**Matching a required minimum direct gap within sheets that contain selenium**

Candidates: 13 sheets that contain selenium. The minimum direct gap of each is calculated in turn with r2SCAN+D3(BJ) in the unnamed code until one reaches 2.45 eV within 0.06 eV. Mean nearest-neighbour distance for each candidate, from earlier calculations:

```
candidate,form,mean nearest-neighbour distance (Å)
As2Se3,3 layers,2.4019
Hf3SnSe2S6,2 layers,2.5656
GaIn5Se6,2 layers,2.5929
Al2Se5,2 layers,2.4103
TiSn3SeS7,single layer,2.4991
Sb6Te4Se4S,single layer,2.8911
AsSe2,2 layers,2.3736
BiSbTeSe2,"parallel, Se over Te",2.8977
Sn2SeS3,4 layers,2.5917
InSbTe2Se,2 layers,2.9222
MgPSe3,single layer,2.3015
ScSbTe2Se,single layer,2.8519
Zr2HfSe6,2 layers,2.6739
```

The choice of candidate follows a trend seen in earlier results for sheets that contain selenium. There, a larger mean nearest-neighbour distance mostly comes with a smaller minimum direct gap.

The first candidate is Al2Se5, with a minimum direct gap of 1.82 eV.

The result is below the target, so the next candidate has a smaller mean nearest-neighbour distance: MgPSe3, at 2.3015 Å. It gives 2.48 eV.

This crystal is the one sought. The search is complete.